Calculations with HSE06@PBE in GPAW 26.7.0 are used to find the shear strain between [110] and [001] at which the minimum direct gap of Ca3PCl3 (Pm-3m) comes to 2.806 eV, allowing a deviation of 0.008 eV. These calculations start from structures that had been relaxed with PBEsol. The available settings are restricted to 0, +1.2, +2.4 and +3.6 %, and no intermediate values can be computed.

The search begins at 0 %, where the value obtained is 2.866 eV. A value that is too high at the extreme setting used first confines the search to one side. Accordingly, the next run is made at +1.2 % and gives 2.830 eV.

Drawing a straight line through the two most recent results, one expects the target at roughly +2.0 %. At +2.4 %, the nearest setting to this, the value is 2.792 eV. No available setting meets the tolerance. The results for +1.2 % and +2.4 %, which are neighbours, enclose the target of 2.806 eV, and linear interpolation between them places it at about +2.0 %. The nearest result is that of +2.4 %, namely 2.792 eV.